### Finding the pressure that gives Cu2PbAsP (P4mm) the wanted change in volume per atom

This section looks for the pressure that brings the change in volume per atom of Cu2PbAsP (P4mm) to -3.638 % within 0.400 %. Each run is a PET-OMat-S calculation in UPET. Runs can only be done at the following settings: 2, 4, 6 and 8 GPa.

Our starting point is 8 GPa, with a result of -10.826 %. The first run, at the outermost setting, gave a value that is too low. With that, the search can only move in one direction. Next comes 4 GPa, with a result of -6.355 %. From the last two runs, a linear estimate puts the target at roughly 1.6 GPa. We run at 2 GPa, as close as we can get, and obtain -3.508 %. The result lies within the tolerance, which completes the search.

The following table gives each run mentioned so far, in the order in which it was made.

| pressure (GPa) | change in volume (%) |
|---|---|
| 8 | -10.826 |
| 4 | -6.355 |
| 2 | -3.508 |